Out of 12 crystals of space group Cm, which one has a mean nearest-neighbour distance of 2.555 Å within 0.030 Å? Candidates are calculated one at a time with PET-MAD-S 1.6 in UPET to answer this. The table below gives the mean atomic mass of each candidate, which is already available.

| candidate | mean atomic mass (u) |
|---|---|
| Nb3AsP2 | 69.3 |
| Sc2AlGaSiO8 | 26.4 |
| ZrHfSi2C4 | 46.7 |
| GaGeSn2 | 94.9 |
| Ga3In3SbAs5 | 87.5 |
| In3SbAsP | 95.4 |
| ZnCd2Te3 | 112.2 |
| Ge2Sb2Te3SeS | 98.1 |
| AlGaS3 | 38.6 |
| Ga5InAs6 | 76.1 |
| AlIn2BN4 | 40.4 |
| Al2In4Sb3As3 | 91.9 |

For crystals of space group Cm, earlier results show that the mean nearest-neighbour distance is mostly larger where the mean atomic mass is higher, so the search follows that trend.

Starting with Sc2AlGaSiO8, the calculation gives 1.862 Å. Being too low, this calls for a candidate with a mean atomic mass that is higher. Ga3In3SbAs5, at 87.5 u, gives 2.535 Å. This is the crystal we were looking for, so the search stops here.